Using rVV10 in the unnamed plane-wave code, the volume per atom of Ge4SnTe4Se (R3m) is calculated at several values of the biaxial strain in the (0001) plane until it comes to 29.00 Å³, within 0.06 Å³. The available settings are -2.4, -1.2, 0, +1.2 and +2.4 %. Runs at other values are not possible.

A first calculation at 0 % gives 29.33 Å³. The value so far is too high. Since stretching a crystal usually gives it more volume, the next setting should lie on the side that corrects this, so the next run uses -1.2 %. It gives 29.04 Å³. This is within the tolerance, so the search stops here.